The search runs over 9 crystals that contain chlorine. The target minimum direct gap is 7.11 eV, within 0.10 eV. One candidate at a time gets an HSE06 calculation in PySCF. The geometries were fixed in advance. They had been relaxed with PBE. For each candidate, the mean atomic mass is already known. Here it is:

| candidate | mean atomic mass (u) |
|---|---|
| AlCl3 (R-3c) | 33.33 |
| LaCl3 (P6_3/m) | 61.31 |
| TlCl (rock salt) | 119.91 |
| Tl2PdCl4 (P4/mmm) | 93.85 |
| Ag3BrCl2 (P-6m2) | 79.07 |
| K3BrCl2 (P-6m2) | 44.68 |
| CsK3Cl4 (Pm-3m) | 49.00 |
| Cs2PdCl4 (P4/mmm) | 73.43 |
| LiCl (wurtzite) | 21.20 |

Earlier results give us a hint for crystals that contain chlorine. Those with a higher mean atomic mass mostly have a smaller minimum direct gap. We let this guide the choice.

First up is LaCl3, which gives 5.68 eV.

Below target. We go to AlCl3, with its lower mean atomic mass of 33.33 u, and get 4.36 eV.

The rule of thumb fails for AlCl3. Its result is further from the target. The mean atomic mass is only part of the picture. We fell short. So we pick LiCl, which has a lower mean atomic mass of 21.20 u. The result is 7.13 eV.

This meets 7.11 eV within the tolerance. So the search has found its crystal.